The goal is a band gap of 1.881 eV for ZrHfTi2O8 (Pmmm), with a tolerance of 0.007 eV, and the setting we vary is the biaxial strain in the (001) plane. Each run is a PBE calculation in VASP. We can only run the calculation at a fixed set of settings, namely -2, -1, 0, +1 and +2 %.

We start at -2 % and get 1.913 eV. So the opening run was at the edge of the range, and it gave too high a value. There is no room to go further out, which means every remaining candidate is on one side. We take -1 % next and get 1.879 eV. This is close enough to the target of 1.881 eV, and we can stop.